At which biaxial strain in the (100) plane does the band gap of GaCd2CuS4 (I-42m) reach 0.577 eV, within 0.004 eV? Calculations with PBE in GPAW answer this. The data set covers -3.6, -2.4, -1.2 and 0 % and no other settings.

The search begins at 0 %, with a result of 0.489 eV. At the end setting of the first run, the value was too low. So the search can only move one way. −1.2 % comes next, with a result of 0.517 eV. Drawing a straight line through the last two results puts the target near −3.8 %. The closest setting we can use is −3.6 %. The result is 0.576 eV. That is within the tolerance. In total the search took three runs.